The target is a density of states near the Fermi level of 0.34 states/eV per atom, within 0.01 states/eV per atom, and the candidates are 9 crystals of space group Cmmm. Calculations with HSE06 in the unnamed code are run for one candidate after another.

The following table gives the volume per atom of the candidates, as obtained in earlier calculations.

| candidate | volume per atom (Å³) |
|---|---|
| LaWO4 | 14.337 |
| Hf2TiN | 16.423 |
| Hf4C3O | 12.303 |
| Al7Ru | 15.053 |
| ZrTaCo4Si4 | 12.692 |
| GaMoO4 | 10.331 |
| Zr4C3O | 12.653 |
| TaWMo4 | 15.845 |
| Ti4C3O | 9.856 |

Previous results for crystals of space group Cmmm point to a common trend, in which candidates with a larger volume per atom mostly have a higher density of states near the Fermi level. This trend is used to pick the next candidate. The first candidate is Hf2TiN, with a calculated density of states near the Fermi level of 0.39 states/eV per atom. The last result exceeds the target, so Al7Ru is calculated next, with a smaller volume per atom of 15.053 Å³. It gives 0.39 states/eV per atom. To bring the value down, the next candidate should have a smaller volume per atom. The choice is LaWO4, at 14.337 Å³, which gives 0.34 states/eV per atom. That meets the target of 0.34 states/eV per atom within the tolerance, and the search stops after three runs.